A maximum atomic spin moment of 1.516 μB, within 0.080 μB, is sought among 9 crystals that contain nickel. For this purpose, the candidates are calculated individually with SIESTA 5.4.2 at the AM05 level. All calculations were performed on structures previously relaxed with PBEsol. The candidates are listed below together with their density of states near the Fermi level, taken from earlier calculations.

```
candidate	structure	DOS within 0.2 eV of the Fermi level (states/eV per atom)
MnInNi2	Heusler	0.68
Fe2Ni3Pt3	P4mm	0.89
Fe3NiPt	P4mm	0.87
Fe2Ni5Pt	P4/mmm	0.78
Mn5Ni2Pt3	P4/mmm	0.65
MnFe2Ni5Pt2	P4mm	1.31
Ni7Pd	Fm-3m	1.66
MnCo3Ni	R3m	1.38
Fe5Ni2Pt3	P4/mmm	0.74
```

Among crystals that contain nickel, earlier results indicate that the maximum atomic spin moment is mostly smaller where the density of states near the Fermi level is higher. This trend was used in selecting candidates. The search is started with MnFe2Ni5Pt2, which gives 3.110 μB. A crystal with a higher density of states near the Fermi level is required because the result lies above the target. Ni7Pd, with a density of states near the Fermi level of 1.66 states/eV per atom, is calculated next and gives 0.703 μB. A crystal with a lower density of states near the Fermi level is required because the result lies below the target. MnCo3Ni, with a density of states near the Fermi level of 1.38 states/eV per atom, is calculated next and gives 1.529 μB. This is within the tolerance of the target, 1.516 μB, and this crystal is therefore identified as the one sought. The search ended after three runs.